We want the minimum direct gap of Sc2AlInO6 (R3) to come to 5.662 eV, within 0.030 eV, by changing the biaxial strain in the (0001) plane. Calculations with HSE06 in VASP show when it does. All structures had first been relaxed with a separate method, r2SCAN. The choice is limited to -2, -1, 0, +1 and +2 %, the only settings at which runs can be made.

The first run, at +1 %, gives 5.478 eV. The result lies below the target. A second run at +2 % shows which way to go: it gives 5.224 eV. A linear estimate from the last two runs points to about +0.3 %, so we run at 0 %, the closest setting, and get 5.647 eV. The result is within the tolerance, so no more runs are needed. The search took three runs.